This entry records a search for the strain along [001] under uniaxial stress that brings the volume per atom of ZnCdHg2Te4 (P-42m) to 32.46 Å³, with a tolerance of 0.01 Å³. Each run uses Stillinger-Weber in LAMMPS. Results can only be obtained for 0, +1, +2 and +3 %.

The initial calculation, at 0 %, returns 32.38 Å³. At this stage the result is too low. It is known that stretching a crystal usually gives it more volume, so the search moved to +2 %, which gave 32.54 Å³. A straight line through the last two runs reaches the target at about +1.0 %. The nearest available setting is +1 %, which gives 32.46 Å³. As this is within the tolerance around the target, the search ends.